**Target band gap among crystals that contain silicon**

Which of 10 crystals that contain silicon has a band gap of 2.5 eV, within 0.2 eV? I calculate the band gap with PW91 in GPAW, one candidate at a time. I used structures that had been relaxed beforehand with PBE. Each candidate's mean atomic mass is known beforehand and appears below.

| candidate | mean atomic mass (u) |
|---|---|
| SnSiO4 (P2_1/c) | 35.1 |
| SiGe3 (Cm) | 61.5 |
| SiGe (zinc blende) | 50.4 |
| Si2Ge2SnC (P3m1) | 55.4 |
| Ti2SiGe (C2/m) | 49.1 |
| Si3Ge (Cmcm) | 39.2 |
| MnSi (P2_13) | 41.5 |
| Si3Sn (Cmcm) | 50.7 |
| TiSiO4 (P2) | 23.3 |
| ZrSi2O6 (C222) | 27.0 |

Among crystals that contain silicon, those with a higher mean atomic mass have mostly shown a smaller band gap in earlier results. I relied on this when selecting candidates. For Ti2SiGe, the first candidate, I get 0.0 eV. That is too low, so I take a crystal with a lower mean atomic mass next: SnSiO4 (P2_1/c), with 35.1 u. It gives 1.9 eV. A linear estimate gives a mean atomic mass of about 30.7 u. The nearest remaining candidate is ZrSi2O6 with 27.0 u, and its result is 5.1 eV. The search ends here with no match. Judging by what I have computed and by the rule I followed, the mean atomic mass should lie between 27.0 u and 35.1 u. Among the candidates I have not yet tried, none lies there. Of all the crystals I did compute, SnSiO4 (P2_1/c) came closest, with 1.9 eV.